The target is a volume per atom of 15.519 Å³ for Mo (bcc), with a tolerance of 0.020 Å³. The pressure is varied between runs, each calculated with PBE in Quantum ESPRESSO. At settings other than 0, 2, 4, 6 and 8 GPa, no runs could be done.

The search begins at 0 GPa, where the result is 15.750 Å³.

It is known that pressure lowers the volume per atom. With the current value too high, the search therefore moves to 4 GPa, where the result is 15.517 Å³. This result is close enough to the target of 15.519 Å³, so the search stops here, after two runs in total.